Among 10 crystals that contain titanium, the aim is to find one whose maximum zone-centre phonon frequency without LO shift equals 806.26 cm⁻¹ to within 20.00 cm⁻¹. Candidates are calculated one after another with MACE-MPA-0 in MACE.

The following table gives the known mean atomic mass of every candidate.

| candidate | structure | mean atomic mass (u) |
|---|---|---|
| La3Ti2RuO9 | P4/mmm | 51 |
| TiNbC | R3m | 51 |
| Ti2SnPb3O9 | P4/mmm | 65 |
| TiSbO3 | R3m | 44 |
| Mg4HfTiO8 | C2/m | 32 |
| TiNbAlO6 | P4_2nm | 29 |
| TiAg3 | Cu3Au type | 93 |
| MgTi2ZnO6 | Cm | 28 |
| BaTiCuO4 | I4mm | 45 |
| Ti2Ta2AlRu5 | Amm2 | 99 |

Among crystals that contain titanium, a higher mean atomic mass mostly goes with a smaller value of maximum zone-centre phonon frequency without LO shift, according to earlier results. The search makes use of this. Starting with BaTiCuO4, the maximum zone-centre phonon frequency without LO shift is found to be 661.00 cm⁻¹. The result lies below the target. The search therefore moves to MgTi2ZnO6, whose mean atomic mass is lower at 28 u, and obtains 803.37 cm⁻¹. With this result the search for a crystal matching 806.26 cm⁻¹ is complete.